At which strain along [0001] under uniaxial stress does the minimum direct gap of Si2Ge (P3m1) come to 1.005 eV, within 0.007 eV? Calculations with PW91 in GPAW 26.7.0 are used to answer this. The available settings were limited to -1, 0, +1 and +2 %.

Starting at 0 %, the calculation gives 1.103 eV. The result lies above the target. To find out which way to move, the next run is made at +2 %, which gives 1.138 eV. Reversing direction, the next run is made at -1 % and gives 1.005 eV. With this value inside the tolerance, the search stops after three runs.